For Mg2Zn5CdSe8 (R3m), we seek the biaxial strain in the (0001) plane giving a band gap of 0.945 eV, with a tolerance of 0.004 eV, from PBE calculations carried out in VASP. Calculations are available only at -3, -2, -1 and 0 %.

Starting at 0 %, we obtain 0.962 eV. Because the first run, at the end of the range, produced a value above the target, the search continued on the only side left. The run at -2 % gave 0.916 eV.

From the last two runs, a linear estimate puts the target at about -0.7 %. The closest available setting is -1 %, which gives 0.944 eV. The target of 0.945 eV is thus met within the tolerance, and the search stops here.